This search looks among 13 crystals that contain germanium for one whose minimum direct gap equals 2.420 eV, within 0.200 eV. Candidates are calculated one after the other with MS2 in GPAW 26.7.0. Before these calculations, the structures had been relaxed with a different method, r2SCAN. The search is guided by the mean atomic mass, which is known for each candidate and listed here.

| candidate | structure | mean atomic mass (u) |
|---|---|---|
| NaGeI3 | R3m | 95.3 |
| SiGeO4 | Cmmm | 27.5 |
| HfGeO4 | P-4m2 | 52.5 |
| SiGe | Imm2 | 50.4 |
| SiGe | zinc blende | 50.4 |
| Cs2GeSnCl6 | Pm | 67.0 |
| Ge3N4 | P6_3/m | 39.1 |
| SiGe3 | P6_3mc | 61.5 |
| ZnCu2GeSe2S2 | Fmm2 | 60.9 |
| Sc2GeSnO7 | Cm | 35.7 |
| SiGeN2O | P2_1 | 28.9 |
| GeTe | rock salt | 100.1 |
| Si2GeCO8 | C2 | 22.4 |

The choice of candidates is guided by earlier results for crystals that contain germanium: there, a higher mean atomic mass mostly comes with a smaller minimum direct gap. For the first candidate, NaGeI3, the calculation gives 1.079 eV. Because the value is too low, the search turns to SiGe3, which has a lower mean atomic mass (61.5 u). The calculation gives 0.651 eV. With SiGe3, the result moved away from the target instead of toward it. The mean atomic mass is a useful guide but not a complete one, and the search continues. Since the value is too low, a candidate with a lower mean atomic mass is chosen next. This is Sc2GeSnO7, whose mean atomic mass is 35.7 u, and its result is 4.037 eV. The result is above the target. The search therefore moves to a crystal with a higher mean atomic mass, ZnCu2GeSe2S2 (60.9 u), which gives 0.307 eV. Since the value is too low, a candidate with a lower mean atomic mass is chosen next. This is Ge3N4, whose mean atomic mass is 39.1 u, and its result is 2.430 eV. The search is complete after five runs, because this crystal matches the target within the tolerance.